At what pressure does the volume per atom of CaRh2 (cubic Laves) come to 16.83 Å³, within a tolerance of 0.05 Å³? This is settled by calculations at the WC level in SIESTA. Calculations are, however, available only at 0, 2.5, 5, 7.5 and 10 GPa, so the answer must be drawn from these settings alone.

We begin at 0 GPa, which gives 17.40 Å³. 5 GPa is the setting taken next. The reasoning is straightforward: the value is at present too high, and pressure lowers the volume per atom. At 5 GPa the calculation gives 16.84 Å³. The result lies within the tolerance, so no further runs are needed.